The question is which of 13 crystals of space group Pm that contain phosphorus has a formation energy within 0.030 eV/atom of -0.262 eV/atom. LDA calculations in CP2K 2026.2 are done for one candidate at a time.

The following table gives the known mean atomic mass of every candidate.

| candidate | mean atomic mass (u) |
|---|---|
| Al3GaAs2P2 | 45.31 |
| AlInSbP | 73.63 |
| Al2In2SbAsP2 | 67.78 |
| SbP3 | 53.67 |
| AlGa2InP4 | 50.64 |
| Co2Sb2PS | 70.74 |
| Al3GaSb2AsP | 62.51 |
| Fe3NiP4 | 43.77 |
| GaIn3SbP3 | 78.61 |
| FeCoSb2PS | 70.22 |
| GaB3Sb2AsP | 56.45 |
| BiSbAsPO8 | 47.05 |
| Al6Sb3As2P | 59.00 |

For crystals of space group Pm that contain phosphorus, earlier results indicate that the formation energy is mostly higher when the mean atomic mass is higher. This rule guided the next choice.

1. Starting with BiSbAsPO8, the calculated formation energy is -1.693 eV/atom.
2. The value is under the target. Next is GaIn3SbP3, whose mean atomic mass is higher, at 78.61 u. The result is -0.165 eV/atom.
3. A straight line through the last two results puts the target at a mean atomic mass of about 76.61 u. Of the candidates left, AlInSbP comes nearest, with 73.63 u, and it gives -0.213 eV/atom.
4. From the last two results, a linear estimate gives roughly 68.55 u for the mean atomic mass. The candidate left that comes nearest is Al2In2SbAsP2 (67.78 u). It gives -0.281 eV/atom.

The search ends here, as this crystal fits the target. In total, four runs were made.